**Which of the crystals that contain germanium meets a target volume per atom**

Calculations with PET-OMAD-S in UPET search 13 crystals that contain germanium for a volume per atom of 11.4 Å³, within 0.5 Å³, one candidate at a time.

Each candidate's mean atomic mass is known in advance, as the following table shows.

| candidate | structure | mean atomic mass (u) |
|---|---|---|
| ZrTi2GeO8 | Cmmm | 32.30 |
| HfPdGe | P4/nmm | 119.18 |
| GePbSeS | Pmn2_1 | 97.72 |
| GeSiC2 | P3m1 | 31.18 |
| Li2AgGe | F-43m | 48.59 |
| Ge2SnSe3 | Cm | 83.48 |
| Cd2SiGeP4 | I-4 | 56.18 |
| Si3Ge5 | P1 | 55.93 |
| Pd6SiGe2 | P-6 | 90.21 |
| GeSn2C | Pmn2_1 | 80.52 |
| Zr3HfSi3Ge | Pm | 76.13 |
| Ge2Sb2Te5 | Cm | 114.09 |
| SiGe5 | P-3m1 | 65.21 |

The choice follows a trend from earlier results for crystals that contain germanium: those with a higher mean atomic mass mostly have a larger volume per atom.

For the first candidate, HfPdGe, the calculation gives 17.6 Å³. The value lies above the target, and Pd6SiGe2, with a lower mean atomic mass of 90.21 u, comes next. The calculation yields 14.5 Å³. From the last two results, a linear estimate places the target at a mean atomic mass of about 61.24 u. We choose SiGe5, whose mean atomic mass of 65.21 u is nearest, and obtain 22.2 Å³. The result for SiGe5 runs against the rule of thumb and moves away from the target. Since the mean atomic mass is not the whole story, the search carries on. To bring the result down, the next candidate is GeSiC2, whose mean atomic mass of 31.18 u is lower. It gives 11.1 Å³. With this result, the search has found the crystal it looks for.